Search over pressure for a chosen Fermi velocity in Ni2SbAs (P-6m2)

Aim: find the pressure at which Ni2SbAs (P-6m2) has a Fermi velocity of 6.31 ×10⁵ m/s, within 0.02 ×10⁵ m/s. Calculations with r2SCAN+SOC in the unnamed plane-wave code. Geometries come from an earlier relaxation with PBEsol. Runs can be set up at 0, 2, 4, 6 and 8 GPa. Intermediate settings are not possible.

Initial setting 0 GPa. Result: 6.20 ×10⁵ m/s. The starting setting was the end of the available range, and its value was too low. The search can move in one direction only. Next: 2 GPa, giving 6.32 ×10⁵ m/s. That meets the target 6.31 ×10⁵ m/s within tolerance. Search stopped after two runs.